There are 12 films that contain antimony to choose from. We want one with an electron affinity of 4.184 eV, give or take 0.020 eV. Each candidate is calculated in turn with LDA in GPAW. The crystal structures were relaxed beforehand with a different method, PBEsol.

For each candidate, the band gap comes from earlier calculations. They are listed here.

<table>
<tr><th>candidate</th><th>crystal structure</th><th>film</th><th>band gap (eV)</th></tr>
<tr><td>Ga5Sb4As(010)</td><td>Cm</td><td>4.3 Å</td><td>1.03</td></tr>
<tr><td>Al2B3SbN6(11-20)</td><td>–</td><td>9 Å, Sb at the surface</td><td>3.00</td></tr>
<tr><td>Sb4Te3Se3(010)</td><td>C2/m</td><td>8.3 Å</td><td>0.82</td></tr>
<tr><td>Al2GaSbAs2(11-20)</td><td>P3m1</td><td>8.3 Å</td><td>0.83</td></tr>
<tr><td>In3Sb2As(100)</td><td>I-4m2</td><td>9.1 Å</td><td>0.54</td></tr>
<tr><td>GaBSb2(11-20)</td><td>R3m</td><td>4.0 Å</td><td>0.97</td></tr>
<tr><td>Al2BSbAs2(100)</td><td>Imm2</td><td>3.9 Å</td><td>1.60</td></tr>
<tr><td>Ga5Sb3As2(100)</td><td>–</td><td>8 Å, As at the surface</td><td>0.69</td></tr>
<tr><td>Al2SbAs(11-20)</td><td>P3m1</td><td>8.4 Å</td><td>1.27</td></tr>
<tr><td>AlSb(110)</td><td>zinc blende</td><td>13.1 Å</td><td>0.61</td></tr>
<tr><td>AlGaSbP(11-20)</td><td>R3m</td><td>8.3 Å</td><td>0.90</td></tr>
<tr><td>GaInSbP(11-20)</td><td>R3m</td><td>6.4 Å</td><td>0.23</td></tr>
</table>

Among films that contain antimony, a larger band gap mostly goes with a smaller electron affinity, according to earlier results. The search uses this to pick the next candidate.

The first candidate is AlSb(110). Its electron affinity comes out at 4.431 eV. To bring the value down, we need a larger band gap. AlGaSbP(11-20) has 0.90 eV and gives 4.189 eV. That matches the target of 4.184 eV. The search ends here, after two runs.